Crystals of space group P3m1 screened by density of states near the Fermi level

This search looked among 8 crystals of space group P3m1 for one with a density of states near the Fermi level of 0.10 states/eV per atom, within 0.02 states/eV per atom. Candidates were calculated one after another using PBEsol in Quantum ESPRESSO.

The table below lists the volume per atom of the candidates, taken from earlier calculations.

| candidate | volume per atom (Å³) |
|---|---|
| Nb2V2CN3 | 9.7 |
| BSbN2 | 10.6 |
| ZrTiVN3 | 9.8 |
| AlGa3Sb2P2 | 24.2 |
| Ba2NiPtS6 | 21.6 |
| Ta3VC2N2 | 10.4 |
| Al6CoCu2Ag | 14.8 |
| Co2NiRu | 11.3 |

For crystals of space group P3m1, earlier results indicated that the density of states near the Fermi level is mostly lower where the volume per atom is larger. This was used to pick candidates.

1. Al6CoCu2Ag was taken as the first candidate. Its density of states near the Fermi level was 0.20 states/eV per atom.
2. The value exceeded the target, so the search moved to a larger volume per atom, taking Ba2NiPtS6 (21.6 Å³). It gave 0.13 states/eV per atom.
3. A linear estimate from the last two results placed the target near a volume per atom of 24.5 Å³. The closest remaining candidate was AlGa3Sb2P2, at 24.2 Å³, which gave 0.06 states/eV per atom.

No crystal was found. Over three runs, the computed values, together with the search rule, narrowed the expected volume per atom to the range from 21.6 Å³ to 24.2 Å³. No untried candidate lay in this range. The closest computed value was 0.13 states/eV per atom, for Ba2NiPtS6.